## Matching a target formation energy within a set of crystals of space group P1

Suppose we need a crystal with a formation energy of −2.9181 eV/atom, within 0.0700 eV/atom, and we have 8 crystals of space group P1 to choose from. The formation energy is calculated with r2SCAN in the unnamed plane-wave code, one candidate at a time. We can draw on earlier calculations here, since they give the volume per atom of every candidate. The table that follows summarizes them.

```
candidate       volume per atom (Å³)
MgGa2TeSe3                     27.37
Li8SeS3O16                     11.95
ZnBeTeSe                       22.72
Ga2CuAgTe2SeS                  25.11
Al3Ga3As4P2                    21.98
Al5Ga2InSb4As4                 27.29
Ta3VO10                        11.54
La12Mg2InPb                    33.92
```

We can let earlier results guide the search. Among crystals of space group P1, those with a larger volume per atom have mostly also shown a higher formation energy.

The first candidate is ZnBeTeSe, and the calculation gives a formation energy of −0.6295 eV/atom. To bring the value down toward the target, we pick a crystal with a smaller volume per atom, namely Ta3VO10 with 11.54 Å³. It yields −2.9056 eV/atom. With this result we have found the crystal we were after, and no further calculations are needed. In total, the search for −2.9181 eV/atom took two runs.